**Matching a set density of states near the Fermi level among crystals that contain niobium**

Goal: find which of 11 crystals that contain niobium has a density of states near the Fermi level of 0.32 states/eV per atom, within 0.01 states/eV per atom. The density of states near the Fermi level is calculated for one candidate at a time with PBEsol in VASP 6.6.1. From earlier calculations, volume per atom for each candidate is as follows.

```
candidate            volume per atom (Å³)
Nb5C2N3 (R-3m)                      10.73
NbCrAlC (P6_3mc)                    12.59
ZrNb3C4 (Pmmm)                      11.39
NbZn2 (cubic Laves)                 14.46
NbAlNi2 (Heusler)                   12.99
ZrHfNbN3 (Imm2)                     11.21
Nb3VN5 (Cm)                         10.56
Nb2Cu (P4/mmm)                      17.50
Ti2NbGe6 (C222)                     15.59
TaNbSe5 (I4mm)                      38.91
RbNb2O5 (Cmmm)                      12.58
```

The choice follows earlier results for crystals that contain niobium: those with a larger volume per atom mostly have a higher density of states near the Fermi level as well.

First candidate: NbCrAlC, with a density of states near the Fermi level of 0.54 states/eV per atom. The value lies above the target. A smaller volume per atom is called for, and Nb3VN5, at 10.56 Å³, gives 0.33 states/eV per atom. Found after two runs: this crystal is within the tolerance of the target value.